Calculations with PBEsol in VASP 6.6.1 are used to identify which of 10 crystals that contain silicon reaches a static permittivity of 18, within 1. The candidates are treated one at a time.

For each candidate, the minimum direct gap is already known from previous calculations:

| candidate | structure | minimum direct gap (eV) |
|---|---|---|
| SiGeO4 | I-4m2 | 4.133 |
| SiGe2SnO8 | P-1 | 1.802 |
| Si2GeSnO8 | Cmm2 | 2.393 |
| YInSi2O7 | C2 | 3.621 |
| Si3N4 | P31c | 4.605 |
| SnSiO4 | Pmn2_1 | 1.978 |
| Ca2SiGeO6 | Fm-3m | 2.096 |
| BaNa2SiS4 | I-42m | 2.852 |
| Si5GeN8 | F-43m | 3.468 |
| ZrSiGe4N8 | R3m | 1.824 |

Earlier results for crystals that contain silicon show that those with a larger minimum direct gap mostly have a lower static permittivity, and this guides the choice among the candidates.

Calculated first, Si3N4 has a static permittivity of 8. Since the value is too low, the next candidate should have a smaller minimum direct gap. BaNa2SiS4, with 2.852 eV, gives 11. Too low, then. Moving to a smaller minimum direct gap leads to ZrSiGe4N8 (1.824 eV), for which the calculation returns 18. That matches the target of 18, so this crystal is the one being looked for.